Which of 11 crystals that contain mercury has a bulk modulus of 24.4 GPa, within 6.0 GPa? To answer this, the bulk modulus is computed for each candidate in turn, with SevenNet-0 in SevenNet 0.13.0.

The candidates and their mean nearest-neighbour distances, taken from earlier calculations, are as follows.

```
candidate                  mean nearest-neighbour distance (Å)
Cd3HgSeS3 (P3m1)                                        2.5971
ZnCd6Hg3Te8Se2 (C2)                                     2.7816
MgHgTeSe (R3m)                                          2.7223
HgSn3Te3Se (Amm2)                                       2.9410
NaCuHg (P-6m2)                                          2.8724
TaHgO3 (cubic perovskite)                               2.1798
Nb3Hg (Pm-3n)                                           2.7337
Zn7HgTe2S6 (P3m1)                                       2.4099
ZnHg2PbTe4 (Pmm2)                                       2.8160
Ca3Cu2HgO6 (P2/m)                                       2.0798
Be3HgS4 (P3m1)                                          2.1387
```

In selecting candidates, use was made of the observation that crystals that contain mercury with a larger mean nearest-neighbour distance mostly have a lower bulk modulus, according to earlier results. The first candidate is Ca3Cu2HgO6, with a calculated bulk modulus of 103.7 GPa. Since the result is too high, Zn7HgTe2S6 is chosen next for its larger mean nearest-neighbour distance of 2.4099 Å. Its calculated value is 58.4 GPa. A linear estimate from the last two results places the target near a mean nearest-neighbour distance of 2.6577 Å. The closest remaining candidate is Cd3HgSeS3 (2.5971 Å), which gives 48.4 GPa. This result is too high, so a crystal with a larger mean nearest-neighbour distance is taken next: Nb3Hg, with 2.7337 Å. It gives 178.3 GPa. Nb3Hg does not follow the rule of thumb, as its result lies further from the target. Factors other than the mean nearest-neighbour distance thus contribute. The search proceeds. To lower the result, a candidate with a larger mean nearest-neighbour distance is selected: HgSn3Te3Se (2.9410 Å), giving 22.1 GPa. This crystal is therefore the one sought.